The strain along [1-100] under uniaxial stress at which TiSiC2 (P3m1) reaches a target Poisson's ratio

Which strain along [1-100] under uniaxial stress yields a Poisson's ratio of 0.3107 (within 0.0006) for TiSiC2 (P3m1)? We answer with PBEsol calculations in Quantum ESPRESSO 7.5. Only -1, 0, +1 and +2 % are available as settings for the runs.

We begin with -1 %. The result is 0.3147. We start at the end of the available settings, and the value comes out too high. The remaining settings all lie on one side, so we take 0 % next and find 0.3110. We accept this result, since it falls within the tolerance around the target 0.3107. The search ends after two runs.